# Finding a crystal with a target formation energy among crystals that contain indium

Which of 11 crystals that contain indium reaches a formation energy of -0.716 eV/atom within 0.060 eV/atom? I address this with r2SCAN+D3(BJ) calculations in the unnamed plane-wave code, one candidate after another.

Each candidate's mean atomic mass is known in advance, as listed in the following table.

| candidate | structure | mean atomic mass (u) |
|---|---|---|
| AlGa2In3Sb6 | C2 | 103 |
| ScAl2InN4 | P3m1 | 34 |
| GaInO3 | R-3 | 47 |
| In5SbTe7Se2 | P3m1 | 116 |
| GaIn3Se2S2 | Pm | 80 |
| GaInAsP | Cm | 73 |
| GaInP2 | P3m1 | 62 |
| Sc4In3N7 | C2/m | 44 |
| AlInS2O | C2 | 44 |
| YIn3O6 | Pc | 53 |
| Ga2In3As5 | R3m | 86 |

I guide the selection by a trend seen in earlier results for crystals that contain indium: a higher mean atomic mass mostly comes with a higher formation energy.

For the first candidate, Ga2In3As5, the calculation gives -0.368 eV/atom. Since the value is too high, the next candidate should have a lower mean atomic mass. I take GaIn3Se2S2 (80 u), which yields -0.703 eV/atom. I therefore take this crystal as the one I was looking for, since its result meets the target within the tolerance. In total I made two runs.